# The pressure that gives Ca2ZrSnO6 (Fm-3m) a chosen change in volume per atom

The task is to find a pressure for Ca2ZrSnO6 (Fm-3m). At that pressure, the change in volume per atom should be −3.850 %, within 0.500 %. Calculations with PBEsol in Quantum ESPRESSO 7.5 answer this. The settings at which a calculation may be performed are restricted to 5, 10, 15 and 20 GPa.

A first calculation at 10 GPa gives −5.216 %. Too low so far. One point cannot show the trend. The next run is at 15 GPa, and it gives −7.356 %. A linear estimate puts the target near 6.8 GPa. The nearest setting available is 5 GPa. There the result is −2.795 %. Between 5 GPa and 10 GPa there is no other setting. The target, −3.850 %, falls between their results. Neither is close enough. The best result is −2.795 %, from 5 GPa. Interpolating linearly gives an estimate of about 7.2 GPa.

The next table gathers the runs. Each row is one run, in the order it was made.

```
pressure (GPa)  change in volume (%)
10                            −5.216
15                            −7.356
5                             −2.795
```